The task is to find a crystal with a density of 5.534 g/cm³, within 0.200 g/cm³. There are 9 crystals that contain tin to choose from. We calculate them one by one with LDA in VASP. The table gives the known mean atomic mass of each candidate.

```
candidate   structure  mean atomic mass (u)
Co3Cu3Sn2         R3m                 75.61
CdSnO3            R-3                 55.82
Hf2SnPbO6        Amm2                 77.89
SiSnPbO6           P2                 50.00
ZnSnP2           Aem2                 61.51
HgSn2        fluorite                146.00
SnSe2            Pbca                 92.22
Au2PdSn2Sb      P-4m2                143.26
AuPd5Sn6        P-3m1                120.11
```

For crystals that contain tin, earlier results link mean atomic mass and density. Where the mean atomic mass is higher, the density is mostly higher too. This helps us pick candidates. Our first choice is HgSn2. The calculated density is 8.849 g/cm³. Too high. We need a lower mean atomic mass, so we take SnSe2 (92.22 u). It gives 5.659 g/cm³. With this crystal the search is complete.